### Which of the crystals of three elements has the target density?

The aim is to find, among 11 crystals of three elements, one whose density is 2.81 g/cm³ to within 0.30 g/cm³. Each candidate is calculated in turn with PBE, using Quantum ESPRESSO 7.5. We already have the mean atomic mass for all candidates, as listed below.

| candidate | structure | mean atomic mass (u) |
|---|---|---|
| TiFeO3 | R3c | 30.34 |
| In2CO | P-6m2 | 64.41 |
| NiIrGe2 | Pmn2_1 | 99.04 |
| TiCuAs | P6_3/mmc | 62.11 |
| GaInBi2 | P3m1 | 150.63 |
| Na2Ti3Cl8 | R-3m | 36.40 |
| V3CrO6 | R3m | 30.08 |
| ScZr2Al | Heusler | 63.60 |
| Y2SeO2 | P-3m1 | 57.76 |
| AgIrW2 | Pmm2 | 166.94 |
| Li2Se3C | P6_3/mcm | 43.80 |

In earlier results for crystals of three elements, the ones whose mean atomic mass is higher mostly have a density that is higher, so the mean atomic mass is a useful guide here.

First up is Y2SeO2, with a density of 5.48 g/cm³.

Being too high, this points towards a lower mean atomic mass. The candidate V3CrO6, with a mean atomic mass of 30.08 u, gives 2.66 g/cm³.

This is the crystal we were looking for, so the search stops here.